Here the question was which of 12 crystals of space group P6_3/mmc that contain phosphorus reaches a density of 1.4 g/cm³, to within 0.2 g/cm³. The candidates were done one after another with PBE in VASP.

Before starting, we already had the mean atomic mass for all candidates, given in the following table.

| candidate | mean atomic mass (u) |
|---|---|
| P3C | 26.23 |
| InP | 72.90 |
| LiPS3 | 26.82 |
| ZnMoP | 64.10 |
| CdP3 | 51.33 |
| GeBP2 | 36.35 |
| Si2P | 29.05 |
| CaLi3P | 18.37 |
| Ga2P | 56.81 |
| Pt2SnP | 134.96 |
| As3P | 63.93 |
| RbNaP3 | 40.28 |

A helpful pattern from earlier work on crystals of space group P6_3/mmc that contain phosphorus is that those with a higher mean atomic mass mostly have a higher density. We can use that to decide which candidate to try. Starting with RbNaP3, the calculated density is 2.5 g/cm³. Too high, so the next choice is a crystal whose mean atomic mass is lower. That is Si2P, at 29.05 u, and it comes out at 3.3 g/cm³. The result for Si2P moved away from the target, against the rule of thumb, so the mean atomic mass is not all that counts. The search goes on. As the result is too high, a candidate with a lower mean atomic mass is taken next. For CaLi3P (18.37 u), the calculation gives 1.5 g/cm³. That does it: CaLi3P gives 1.5 g/cm³, within range of 1.4 g/cm³, after three runs in total.